To identify a crystal with a band gap of 0.81 eV (tolerance 0.08 eV) among 17 crystals that contain cadmium, LDA calculations were run in Quantum ESPRESSO for one candidate at a time. Structural relaxation had been carried out beforehand with PBEsol, and those structures were used without change. The mean atomic mass was already known for every candidate and is listed below.

```json
[
  {"candidate": "TiCdCu2S4 (I-42m)", "mean atomic mass (u)": 52.0},
  {"candidate": "CdPtF6 (R-3)", "mean atomic mass (u)": 52.7},
  {"candidate": "Be5CdSe6 (P3m1)", "mean atomic mass (u)": 52.6},
  {"candidate": "CaCd2SbP (P3m1)", "mean atomic mass (u)": 83.5},
  {"candidate": "CdSnO3 (C2/m)", "mean atomic mass (u)": 55.8},
  {"candidate": "LaTaCd2N4 (I-4m2)", "mean atomic mass (u)": 75.1},
  {"candidate": "MgSc2Al2CdO8 (Pm)", "mean atomic mass (u)": 29.2},
  {"candidate": "MgCd2O3 (P3m1)", "mean atomic mass (u)": 49.5},
  {"candidate": "Sr2CdPt2 (Immm)", "mean atomic mass (u)": 135.6},
  {"candidate": "Na2CdSiS4 (I-42m)", "mean atomic mass (u)": 39.3},
  {"candidate": "SrCd2P2 (P-3m1)", "mean atomic mass (u)": 74.9},
  {"candidate": "CdCu4S5 (R3m)", "mean atomic mass (u)": 52.7},
  {"candidate": "CdTe (wurtzite)", "mean atomic mass (u)": 120.0},
  {"candidate": "GaCd3N (Pm-3m)", "mean atomic mass (u)": 84.2},
  {"candidate": "Zn2BeCd3S6 (P3m1)", "mean atomic mass (u)": 55.8},
  {"candidate": "ZnCd5SeS5 (P2)", "mean atomic mass (u)": 72.2},
  {"candidate": "Cd4HgSe5 (Cm)", "mean atomic mass (u)": 104.5}
]
```

For crystals that contain cadmium, previous results indicated that a higher mean atomic mass was mostly accompanied by a smaller band gap. This trend was used to choose the next candidate. Starting with Be5CdSe6, we obtained 1.34 eV. The next candidate, SrCd2P2, was chosen for its higher mean atomic mass of 74.9 u, because the previous value was too high. It gave 0.66 eV. A straight line through the last two results placed the target at a mean atomic mass of about 70.0 u. Of the remaining candidates, ZnCd5SeS5 came closest (72.2 u) and gave 0.83 eV. This crystal met the requirement, and the search ended after three runs.